Share of P replaced by As as a means of setting the mean nearest-neighbour distance of TaWMoP3 (Amm2)

For TaWMoP3 (Amm2), we seek the share of P replaced by As that yields a mean nearest-neighbour distance of 2.487 Å to within 0.005 Å, by means of LDA calculations in GPAW. Runs are available exclusively at 0, 33.3, 66.7, 83.3 and 100 %, and no intermediate settings were examined.

The search begins at 100 %, where the value is 2.538 Å.

With the extreme setting yielding an excessive value in the first run, the remaining candidates all lie on a single side. The subsequent calculation at 66.7 % returns 2.489 Å.

The result agrees with 2.487 Å to within the tolerance, so the search ends here, after two runs in total.